In this section, the strain along [0001] under uniaxial stress was sought at which the density of TaN (WC type) reached 14.51 g/cm³ to within 0.02 g/cm³. The runs were made with PBE in VASP. Only the settings 0, +1.5, +3 and +4.5 % were open to calculation.

A first run was made at 0 %. It gave 14.79 g/cm³. The current result was too high. As stretching a crystal usually lowers its density, the setting was moved to +1.5 %, where the value came out at 14.65 g/cm³. The last two runs, joined by a straight line, pointed to about +3.0 %. The next run was therefore made at +3 %, the nearest setting available, and gave 14.50 g/cm³. With this value inside the tolerance, the search was complete after three runs.